Solution sheet: pressure and the volume per atom of Ga2O3 (C2/m)

Goal: the pressure where Ga2O3 (C2/m)'s volume per atom comes to 10.795 Å³, within 0.020 Å³. Calculations are done with PET-OMat-S in UPET 0.3.1. The available settings are 0, 1.5, 3 and 6 GPa, and no others.

The calculation at 6 GPa comes first. It gives 10.606 Å³. The result is too low. Recall that pressure lowers the volume per atom. We therefore try 1.5 GPa and get 10.893 Å³. From the last two runs, a straight line puts the target at about 3.0 GPa. The nearest setting is 3 GPa. There we get 10.794 Å³. The value lies within the tolerance, so we stop.